The question was which biaxial strain in the (001) plane brings the minimum direct gap of ZnO (P4_2/mnm) to 1.16 eV, give or take 0.01 eV. I answered it with r2SCAN runs in the unnamed plane-wave code. We can only run it at 0, +1, +2 and +3 %.

I began with a run at +3 %. It came out at 1.07 eV. My first run was at an end of the range. The value came out too low. That leaves settings on one side only, so I moved to +2 %. It gives 1.12 eV.

Drawing a straight line through the last two points gives about +1.2 %. The closest I could run was +1 %, which gave 1.16 eV. This lies within the tolerance of the target. The search took three runs.